Pressure and the mean nearest-neighbour distance of KTaO3 (cubic perovskite)

The task is to find the pressure at which KTaO3 (cubic perovskite) has a mean nearest-neighbour distance of 2.1407 Å, to within 0.0010 Å. Calculations with PBEsol, run in VASP, are used for this. Calculations are available only at the following settings: 0, 2, 4 and 6 GPa.

Starting at 0 GPa, the calculation gives 2.1604 Å. So far the value is too high. It is known that pressure usually brings the atoms closer together. The search therefore moves to 4 GPa, with the result 2.1469 Å. The last two results, joined by a straight line, meet the target at about 5.8 GPa. At 6 GPa, the available setting closest to this, the result is 2.1405 Å. This agrees with the target of 2.1407 Å to within the tolerance, which ends the search after three runs.